Task: which of 12 crystals of space group Immm has a band gap of 2.1 eV, within 0.1 eV? We calculate the band gap with r2SCAN+rVV10 in VASP, one candidate at a time. Earlier calculations provide one more number per candidate, the mean nearest-neighbour distance. See the table.

```json
[
  {"candidate": "SnPb2Se2S", "mean nearest-neighbour distance (Å)": 2.97},
  {"candidate": "TaPd2", "mean nearest-neighbour distance (Å)": 2.77},
  {"candidate": "MgBe3C8", "mean nearest-neighbour distance (Å)": 1.46},
  {"candidate": "SiSnPb2O8", "mean nearest-neighbour distance (Å)": 1.91},
  {"candidate": "Hf2SiSnO8", "mean nearest-neighbour distance (Å)": 1.90},
  {"candidate": "AlW3", "mean nearest-neighbour distance (Å)": 2.67},
  {"candidate": "MgPb2S3", "mean nearest-neighbour distance (Å)": 2.74},
  {"candidate": "CuBiO2", "mean nearest-neighbour distance (Å)": 1.92},
  {"candidate": "MgCd2S3", "mean nearest-neighbour distance (Å)": 2.65},
  {"candidate": "SiGe2SnO8", "mean nearest-neighbour distance (Å)": 1.84},
  {"candidate": "Ag2PdO2", "mean nearest-neighbour distance (Å)": 2.14},
  {"candidate": "SiGe3O8", "mean nearest-neighbour distance (Å)": 1.83}
]
```

For crystals of space group Immm, earlier results show that a larger mean nearest-neighbour distance mostly goes with a smaller band gap. We use this to pick the next candidate. The search begins with SnPb2Se2S, which gives 0.2 eV. The result is too low. Next comes a crystal with a smaller mean nearest-neighbour distance. We take Ag2PdO2 (2.14 Å) and get 0.3 eV. The result is too low, so we go to a smaller mean nearest-neighbour distance. The next candidate is MgBe3C8 (mean nearest-neighbour distance 1.46 Å). We get 2.1 eV. This matches the target of 2.1 eV. The search ends here.